# Search among crystals that contain chlorine for a given band gap

A crystal with a band gap of 3.957 eV (tolerance 0.200 eV) is sought among 16 crystals that contain chlorine. Each candidate is calculated in turn, using PBE+D3(BJ) in Quantum ESPRESSO. Relaxation of the structures had been done with PBEsol in advance. For every candidate the mean atomic mass is known beforehand. It is given below.

```
candidate,structure,mean atomic mass (u)
Cs2NaGaCl6,R-3m,57
AgCl,wurtzite,72
Rb2SnBr2Cl4,I4/mmm,66
LaClO,P4/nmm,63
KCl,rock salt,37
CsPb2Cl5,I4/mcm,91
Cs2TeCl6,Fm-3m,67
Li3Ag3BrCl5,P3m1,50
RbCl,CsCl type,60
RbCl,rock salt,60
AgCl,CsCl type,72
Cd4AsPCl2,Pm,78
Na2BrCl,P4/mmm,40
K3Br2Cl,P-6m2,52
CsCuCl3,C222_1,61
Sr2NCl,R-3m,56
```

Among crystals that contain chlorine, earlier results indicate that a higher mean atomic mass mostly goes with a smaller band gap. The choice of candidates was guided by this. Starting with RbCl (CsCl type), a band gap of 5.144 eV is obtained. Above target, hence a candidate with a higher mean atomic mass: Cs2TeCl6 (mean atomic mass 67 u) gives 2.636 eV. The target corresponds, by a straight line through the two latest results, to a mean atomic mass of about 63 u. LaClO is closest at 63 u. It gives 4.094 eV. This crystal is the one sought, and the search ends here.